Calculations with PBE+D3 in SIESTA 5.4.2 are used to find which of 10 crystals that contain lanthanum has a band gap of 4.1 eV to within 0.1 eV, treating one candidate at a time. The crystal structures had been relaxed with PBEsol beforehand. Values of mean atomic mass, already available for each candidate, are as follows.

| candidate | structure | mean atomic mass (u) |
|---|---|---|
| NaLaO2 | R-3m | 48 |
| LaAlO3 | R-3c | 43 |
| La2ZnO4 | I4/mmm | 58 |
| NaLaAu4O8 | I-4 | 77 |
| LaLuO3 | P2_1/m | 72 |
| KLaAu4O8 | I-4 | 78 |
| NaLaSn2O6 | I-42m | 50 |
| CsLaAu4O8 | I-4 | 85 |
| RbLaAu4O8 | I-4 | 81 |
| LaBO3 | Pnma | 40 |

Earlier results for crystals that contain lanthanum show that those with a higher mean atomic mass mostly have a smaller band gap. This guides the choice of candidates.

The search starts with KLaAu4O8, for which the calculation gives 1.5 eV. The result lies below the target. Moving to a lower mean atomic mass, the next candidate is NaLaO2 (48 u), which gives 4.1 eV. With this result inside the tolerance, the search identifies this crystal as the one sought.